Finding the thickness of a film with (110) faces that gives GaN (zinc blende) a chosen mean nearest-neighbour distance

What thickness of a film with (110) faces gives GaN (zinc blende) a mean nearest-neighbour distance of 1.917 Å, within 0.001 Å? SevenNet-0 calculations in SevenNet 0.13.0 provide the answer. Calculations are available only at 6.3, 7.9, 9.5 and 11 Å.

The search starts at 9.5 Å, which gives 1.924 Å.

A second run is needed to find the direction, as the value is too high. At 6.3 Å it gives 1.902 Å.

Since the results at 6.3 Å and 9.5 Å bracket the target, 7.9 Å is tried next and gives 1.917 Å.

The search therefore ends, since the result is within the tolerance.